We look among 14 sheets that contain tin for one whose effective electron mass equals 0.387 mₑ to within 0.040 mₑ. Each candidate in turn receives a PBE calculation in VASP 6.6.1.

The starting point is the band gap of each candidate, which earlier calculations supply as follows.

```
candidate       band gap (eV)
HgSnBr6                  1.87
Ge6SnPbSe5S3             1.03
Mg2SnSe6S                1.67
SnPb5O6                  2.19
MgSnBr6                  2.06
CdSnBr6                  2.00
Ge6Sn2Se5S3              1.08
ScSnSbTe4                0.62
ZnSnBr6                  1.97
Ge2SnSb6Te6Se6           0.46
LaSnSbTe4                0.69
Hf2TiSnS8                0.70
SnI2                     2.04
SnPS3                    1.60
```

For sheets that contain tin, previous results indicate that band gap and effective electron mass mostly rise together, so that a larger band gap points to a larger effective electron mass. This serves as a guide in the search. For HgSnBr6, our first candidate, the calculation yields 1.305 mₑ. Too high a value calls for a smaller band gap. With 0.62 eV, ScSnSbTe4 fits, and its calculation yields 0.201 mₑ. From a linear estimate through the last two points, the target requires a band gap near 0.83 eV. The nearest remaining candidate is Hf2TiSnS8, at 0.70 eV, which gives 0.368 mₑ. The crystal therefore satisfies the condition, and the search stops here.